Crystals that contain oxygen screened by volume per atom

The aim was to find which of 13 crystals that contain oxygen had a volume per atom of 27.833 Å³, within 0.400 Å³. The volume per atom was calculated for one candidate at a time with SevenNet-0 in SevenNet 0.13.0. The mean atomic mass was available for all candidates before the search and is shown in the following table.

```
candidate          mean atomic mass (u)
MgSnB2O6 (R-3)                     26.1
SiGeO4 (F-43m)                     27.5
AlInO3 (Cc)                        38.0
LaAl2BiO6 (P-3m1)                  49.8
Y2Te2O (P-6m2)                     89.8
Ca2HfSnO6 (Amm2)                   47.3
LiScAs2O7 (C2)                     28.5
YTaO4 (Cmmm)                       55.6
Nb2GeO6 (P-3m1)                    39.4
TaNbO5 (I4mm)                      50.6
BaSrHf2O6 (I-42m)                  67.8
YGa3O6 (R3)                        39.4
Zn2Al3GaO8 (Cm)                    29.2
```

The choice of the next candidate was guided by earlier results for crystals that contain oxygen: in these, a higher mean atomic mass was mostly found together with a larger volume per atom. The first candidate was YGa3O6, with a volume per atom of 11.108 Å³. This was too low, so a crystal with a higher mean atomic mass came next: Y2Te2O, with a mean atomic mass of 89.8 u. It gave 27.939 Å³. The search ended here, since this crystal was the one being looked for.